The target is a density of 7.764 g/cm³ ± 0.010 g/cm³ for Pb2TeSe (Cm). The share of Se replaced by S is varied, and each setting is evaluated with r2SCAN in VASP. Runs can be carried out at 0, 33.3, 66.7 and 100 % and at no other settings.

The first run, at 33.3 %, gave 7.952 g/cm³. Being above the target, this value calls for a second run to show which way to go. At 66.7 %, 7.806 g/cm³ was obtained. The step was too small. A run further along, at 100 %, resulted in 7.735 g/cm³. Neither 66.7 % nor 100 % gives a result within the tolerance of the target, although 7.764 g/cm³ lies between the two. No further settings are available between them. The best result is 7.735 g/cm³, obtained with 100 %, and the target corresponds to about 86 % on a straight line between the two results.